Adjusting biaxial strain in the (0001) plane to reach a set density for Cd2TeSe (R3m)

Task: find the biaxial strain in the (0001) plane at which the density of Cd2TeSe (R3m) reaches 5.564 g/cm³, within 0.020 g/cm³. Calculations use r2SCAN+D4 in VASP. Only -3, -1.5, 0, +1.5 and +3 % are available as settings for the runs.

Run 1 at 0 %: 5.655 g/cm³.

Status: the value is too high. It is known that stretching a crystal usually lowers its density. Setting +1.5 % lies on the side this indicates, and its result is 5.561 g/cm³.

That meets the target of 5.564 g/cm³ within the set tolerance, so no further runs are needed.

From the runs, the setting for exactly 5.564 g/cm³ is estimated by interpolation at about +1.45 %.